## Finding the strain along [100] under uniaxial stress that gives W3MoO12 (Cm) its target band gap

Task for W3MoO12 (Cm): tune the strain along [100] under uniaxial stress until the band gap hits 0.866 eV, within 0.020 eV. All runs use PBEsol in SIESTA 5.4.2. The structures come from an earlier relaxation with r2SCAN, a different method from the one used here. We can run the calculations only at -2.4, -1.2, 0, +1.2 and +2.4 %.

At -2.4 % the calculation returns 0.829 eV. The first run sits at an end of the available settings and comes out too low. That leaves settings on one side only. Next is 0 %, which gives 1.026 eV. The target lies between the results at -2.4 % and 0 %, so we run next at -1.2 %, between them. It gives 0.925 eV. No setting meets the target. The neighbouring settings -2.4 % and -1.2 % bracket 0.866 eV, yet both miss the tolerance. -2.4 % comes closest at 0.829 eV, and linear interpolation puts the target near -1.9 %.